Strain along [1-100] under uniaxial stress needed for the target minimum direct gap of Si4SnC5 (P3m1)

This report tracks a search for the strain along [1-100] under uniaxial stress that brings the minimum direct gap of Si4SnC5 (P3m1) to 2.240 eV within 0.010 eV, using PBE in GPAW 26.7.0. The available settings are limited to -3, -2, -1 and 0 %.

At −3 %, the first run gives 2.153 eV. Since the first run, at an extreme setting, came out too low, settings on only one side are left. Next: −2 %, giving 2.216 eV. The last step moved toward the target without reaching it. At −1 %, further on, the result is 2.270 eV. The search ends without a match. Between the neighbouring settings −2 % and −1 % the result crosses 2.240 eV, but neither falls within tolerance. −2 % comes closest, with 2.216 eV, and a straight line between the two gives about −1.6 %.